**Finding a given change in volume per atom among gadolinium-doped crystals**

To find which of 12 gadolinium-doped crystals comes within 0.100 % of a change in volume per atom of 1.564 %, I ran PBEsol in VASP for one candidate at a time. Below is the distance to the site's neighbours of each candidate, taken from earlier calculations.

```
candidate  crystal structure                      defect  mean distance to neighbours (Å)
ScIr2            cubic Laves  Gd-doped, cell of 24 atoms                            3.119
Ga2O3                   R-3c  Gd-doped, cell of 40 atoms                            2.252
Ag                       fcc  Gd-doped, cell of 27 atoms                            2.937
SrTiO3                I4/mcm  Gd-doped, cell of 40 atoms                            2.682
BaTiO3                   R3m  Gd-doped, cell of 35 atoms                            2.217
HfN                rock salt  Gd-doped, cell of 32 atoms                            2.334
InCuSe2                I-42d  Gd-doped, cell of 32 atoms                            2.742
Bi2SeO2               I4/mmm  Gd-doped, cell of 25 atoms                            2.297
HfO2                P4_2/nmc  Gd-doped, cell of 24 atoms                            2.289
InSb             zinc blende  Gd-doped, cell of 32 atoms                            2.983
YOs2                P6_3/mmc  Gd-doped, cell of 36 atoms                            3.143
LaCo2Ge2              I4/mmm  Gd-doped, cell of 25 atoms                            3.181
```

The choice of candidates rests on earlier results for gadolinium-doped crystals: those with a larger distance to the site's neighbours mostly have a smaller change in volume per atom.

First candidate: Gd-doped SrTiO3, giving -0.635 %. Too low. I moved to a smaller distance to the site's neighbours with Gd-doped BaTiO3 (2.217 Å), which gives 4.585 %. Since the value is too high, the next choice is Gd-doped HfN, whose distance to the site's neighbours is larger at 2.334 Å. The result is 1.528 %. This is the crystal I was looking for, so the search ends here.